Which thickness of a film with (110) faces gives RbNaF2 (P4/mmm) an ionisation energy of 5.51 eV, within 0.01 eV? We answer this with PBEsol calculations in Quantum ESPRESSO. Here the calculation accepts only a few settings, namely 5.3, 7.9, 10.6 and 13.2 Å.

At 7.9 Å, our first run yields 5.56 eV. Too high. With only one run we lack a direction, so we calculate at 10.6 Å and find 5.60 eV. This step takes us further from the target, so we try 5.3 Å on the opposite side. It gives 5.51 eV. This result meets the target within the tolerance, and the search ends.